A search over strain along [100] under uniaxial stress for the wanted mean nearest-neighbour distance of MgFe2O4 (I4_1/amd)

Take MgFe2O4 (I4_1/amd). We change its strain along [100] under uniaxial stress until the mean nearest-neighbour distance is 1.9846 Å, within 0.0004 Å. The calculations are PBEsol, done in GPAW. The catch is that runs exist for -2.4, -1.6, -0.8 and 0 % and for nothing in between.

We start at 0 %. The result is 1.9901 Å. Right now we are too high. From physics, stretching a crystal usually moves its atoms apart. So the next run should use -1.6 %. That run gives 1.9843 Å. That result falls inside the tolerance. The search ends here, with two runs in total.